The question is which biaxial strain in the (0001) plane gives BN (P-6m2) a band gap of 5.517 eV, to within 0.010 eV. I answered it with HSE03 calculations in VASP. Relaxation was done separately, with rev-vdW-DF2. Runs are only available at -4.5, -3, -1.5 and 0 %.

First run at 0 %, result 5.425 eV. Since the starting run used an extreme setting and fell short, everything left lies on one side of it. -1.5 % is next and gives 5.512 eV. That is within the tolerance, so the search stops here.